**Finding a crystal with a set effective electron mass among crystals of space group Cmmm that contain oxygen**

This search covers 9 crystals of space group Cmmm that contain oxygen. It looks for an effective electron mass of 0.383 mₑ, within 0.020 mₑ. Each run is an LDA calculation in GPAW 26.7.0 for a single candidate. Each crystal structure was first relaxed with PBE. The present values were calculated afterwards.

Earlier calculations give the minimum direct gap for every candidate. The table lists them.

\begin{tabular}{lr}
\hline
candidate & minimum direct gap (eV) \\
\hline
NbGaO4 & 1.5 \\
Hf2SiGeO8 & 1.4 \\
ZrGeO4 & 1.1 \\
SiGeSn2O8 & 1.0 \\
HfGeO4 & 1.3 \\
GeTeO4 & 1.5 \\
Zr2SiGeO8 & 1.1 \\
YNbO4 & 2.3 \\
SiGe3O8 & 1.8 \\
\hline
\end{tabular}

Guide for the search: earlier results for crystals of space group Cmmm that contain oxygen. In these, the effective electron mass is mostly larger where the minimum direct gap is larger.

The first calculation is for ZrGeO4. The result is 0.345 mₑ. Too low. The next pick is HfGeO4, whose minimum direct gap is larger, at 1.3 eV. It gives 0.318 mₑ. The step to HfGeO4 went the wrong way. The minimum direct gap is therefore not the only factor. Since the value is too low, Hf2SiGeO8 follows. Its minimum direct gap of 1.4 eV is larger. The calculation gives 0.388 mₑ. Hf2SiGeO8 gives 0.388 mₑ. This is close enough to 0.383 mₑ. In total, three runs were made.